**Crystals that contain aluminium screened for a wanted Young's modulus**

This section identifies which of 14 crystals that contain aluminium has a Young's modulus of 227 GPa, within 7 GPa. We calculated candidates one by one with LDA in CP2K.

The candidates and their formation energy, taken from earlier calculations, are given below.

| candidate | formation energy (eV/atom) |
|---|---|
| AlGaIn2O6 (P-6m2) | -2.2708 |
| AlGa2InSb4 (Pm) | -0.1412 |
| Al3Cu (Cu3Au type) | -0.0456 |
| AlP (zinc blende) | -0.6386 |
| Al4SbAs3 (P-43m) | -0.3973 |
| Al2BiAs (P3m1) | -0.1765 |
| AlN (wurtzite) | -1.7854 |
| YAlN2 (P-6m2) | -1.4394 |
| AlGa2As3 (I-4m2) | -0.3853 |
| TiAl3N4 (P-43m) | -1.5957 |
| Al2TeSe (P6_3mc) | -0.5118 |
| AlInS3 (R32) | -0.9528 |
| Al3SbAs2 (P3m1) | -0.3647 |
| GaAlN2 (R3m) | -0.5631 |

The choice of candidates followed a trend from earlier results for crystals that contain aluminium. In these, the Young's modulus mostly falls as the formation energy rises.

1. Al2BiAs was calculated first. It gives 77 GPa.
2. To raise the result, we chose YAlN2, whose formation energy is lower (-1.4394 eV/atom). This gives 154 GPa.
3. The value is too low. The next candidate, AlGaIn2O6, has a lower formation energy of -2.2708 eV/atom and gives 227 GPa.

This is the crystal that was sought.